Setting the density of MgZn5O6 (Cm) by adjustment of biaxial strain in the (001) plane

The task is to determine the biaxial strain in the (001) plane at which the density of MgZn5O6 (Cm) reaches 5.00 g/cm³, within 0.01 g/cm³. This is addressed by calculations with PBE in VASP 6.6.1. Only the following settings can be evaluated: -3.6, -2.4, -1.2 and 0 %.

The first run, at -1.2 %, gives 5.07 g/cm³.

With the result too high, the next setting is chosen on the side indicated by physics: stretching a crystal usually lowers its density. The run at 0 % returns 5.00 g/cm³.

The result is close enough to the target, and the search stops after two runs.